The search covers 11 point defects in crystals that contain antimony. The goal is a substitution energy of 0.974 eV within 0.040 eV, calculated for each candidate in turn with rVV10 in the unnamed code.

The table below lists the distance to the site's neighbours of each candidate, taken from earlier calculations.

```json
[
  {"candidate": "Bi4Sb2Te8S", "crystal structure": "C2/m", "defect": "Ge-doped, cell of 30 atoms", "mean distance to neighbours (Å)": 3.09},
  {"candidate": "GeSb4Te7", "crystal structure": "P-3m1", "defect": "Pb-doped, cell of 48 atoms", "mean distance to neighbours (Å)": 3.23},
  {"candidate": "SbAs3Te6", "crystal structure": "P2_1/m", "defect": "P-doped, cell of 40 atoms", "mean distance to neighbours (Å)": 2.85},
  {"candidate": "GeSb2Te3Se", "crystal structure": "R3m", "defect": "P-doped, −1.5% biaxial strain in the (0001) plane, cell of 28 atoms", "mean distance to neighbours (Å)": 2.71},
  {"candidate": "Ge2Sb4Te7Se", "crystal structure": "Cm", "defect": "Cd-doped, cell of 28 atoms", "mean distance to neighbours (Å)": 3.08},
  {"candidate": "InSbS", "crystal structure": "C2/m", "defect": "Se-doped, cell of 36 atoms", "mean distance to neighbours (Å)": 2.74},
  {"candidate": "Sb2Te3", "crystal structure": "R-3m", "defect": "Co-doped, cell of 35 atoms", "mean distance to neighbours (Å)": 2.68},
  {"candidate": "Sb4Te3Se3", "crystal structure": "C2/m", "defect": "Si-doped, cell of 30 atoms", "mean distance to neighbours (Å)": 2.94},
  {"candidate": "Sb8Se3", "crystal structure": "R-3m", "defect": "Te-doped, cell of 33 atoms", "mean distance to neighbours (Å)": 3.06},
  {"candidate": "GeSb2Te3S", "crystal structure": "R3m", "defect": "Ga-doped, cell of 28 atoms", "mean distance to neighbours (Å)": 2.82},
  {"candidate": "AuGe2SbTe5", "crystal structure": "P3m1", "defect": "Bi-doped, cell of 36 atoms", "mean distance to neighbours (Å)": 3.16}
]
```

For point defects in crystals that contain antimony, previous calculations show that distance to the site's neighbours and substitution energy mostly move in opposite directions. A larger distance to the site's neighbours thus points to a lower substitution energy, and we choose accordingly. The search begins with Ga-doped GeSb2Te3S. The calculation yields a substitution energy of −0.048 eV. That is too low, so the next candidate has a smaller distance to the site's neighbours: Co-doped Sb2Te3, with 2.68 Å. It gives 0.947 eV. The value is close enough to 0.974 eV, so this crystal is the answer.